LaYAl2O6 (R32): biaxial strain in the (0001) plane required for a target mean nearest-neighbour distance

At what biaxial strain in the (0001) plane does the mean nearest-neighbour distance of LaYAl2O6 (R32) come to 1.9918 Å, within 0.0010 Å? This is settled by calculations with PBEsol in VASP. Calculations are available only at -0.8, 0, +0.8 and +1.6 %.

The first run, at 0 %, gives 1.9829 Å. It is known that stretching a crystal usually moves its atoms apart. As the current value is too low, the next run uses +1.6 % and gives 2.0018 Å.

By a linear estimate from the last two runs, the target lies at about +0.75 %. The nearest setting, +0.8 %, yields 1.9923 Å. This falls within the tolerance, which concludes the search.

Each run described above appears in the table below, in the order carried out.

| strain (%) | mean nearest-neighbour distance (Å) |
|---|---|
| 0 | 1.9829 |
| 1.6 | 2.0018 |
| 0.8 | 1.9923 |